The task: find the biaxial strain in the (001) plane at which K2Se (antifluorite) has a volume per atom of 38.35 Å³, within 0.08 Å³. We calculate with PBE in SIESTA 5.4.2. Runs are available at -1.6, -0.8, 0, +0.8 and +1.6 % and at no other setting, so the answer must be one of these.

Our first setting is +1.6 %. It gives 38.73 Å³. So far the result is too high. We know that stretching a crystal usually gives it more volume. This points us to +0.8 %, and the run there gives 38.34 Å³. The result matches 38.35 Å³ within the tolerance, which ends the search.